## Adjusting biaxial strain in the (010) plane to set the volume per atom of WMo3S8 (Imm2)

The question was at which biaxial strain in the (010) plane the volume per atom of WMo3S8 (Imm2) reached 17.73 Å³, within 0.02 Å³. It was answered with MACE-MPA-0+D3(BJ) calculations in MACE. Runs were available for -1.5, -1, -0.5 and 0 %, and only for these.

At 0 %, the starting point, the result was 17.86 Å³. -1 % was run next and gave 17.59 Å³. It lay on the side indicated by physics, since stretching a crystal usually gives it more volume and the value so far had been too high. Taking a straight line through the previous two runs, the target lay at about -0.48 %. -0.5 % was the nearest setting available and gave 17.72 Å³. The target was reached at -0.5 %, with 17.72 Å³. The search took three runs.